**The share of S replaced by Te needed for a chosen mean nearest-neighbour distance in Zn2SeS (P-4m2)**

The question is at which share of S replaced by Te the mean nearest-neighbour distance of Zn2SeS (P-4m2) reaches 2.37 Å, within 0.01 Å. We answer it with PBE+D3 calculations in CP2K. The available runs are at 0, 33.3, 66.7 and 100 % only.

Run one, at 33.3 %: 2.40 Å.

This is above the target, and one run is not enough to know which way to move. At 66.7 % the result is 2.44 Å.

From the last two runs, a straight line gives about 8 %. Closest available is 0 %, which gives 2.37 Å.

That lands within the tolerance around the target 2.37 Å, and we stop.